The search looks among 13 crystals that contain phosphorus for one with a band gap of 0.78 eV, within 0.10 eV. Candidates are calculated one by one with PBEsol in CP2K. All calculations use crystal structures relaxed previously with r2SCAN.

For each candidate, the mean atomic mass is known in advance:

```
candidate    structure  mean atomic mass (u)
Ga3As2P          I-4m2                  65.0
Al3InAsP3           Cm                  45.5
AlGaIn3P5          R3m                  59.6
La5As4P           Immm                 102.5
Nb4As3P             P1                  78.4
Al2GaAs2P         P3m1                  50.8
SiP12O20           I23                  21.8
Ba3GaPO7        P6_3mc                  52.1
GaP        zinc blende                  50.3
K2PO3F            Pnma                  25.2
Al2PN              R3m                  24.7
Ba3AlPO7        P6_3mc                  48.5
AlGa5P6           C222                  46.8
```

The choice among crystals that contain phosphorus is guided by earlier results. Within crystals that contain phosphorus, a higher mean atomic mass mostly comes with a smaller band gap.

A first calculation for Ba3GaPO7 yields 3.25 eV. The target lies below this value, so La5As4P, at a higher mean atomic mass of 102.5 u, is calculated next: 0.00 eV. The result falls short of the target. Nb4As3P, whose mean atomic mass is lower at 78.4 u, follows and gives 0.00 eV. Since the value is below the target, Ga3As2P is chosen for its lower mean atomic mass of 65.0 u. Its result is 0.74 eV. The crystal matches the target of 0.78 eV. The search ends after four runs.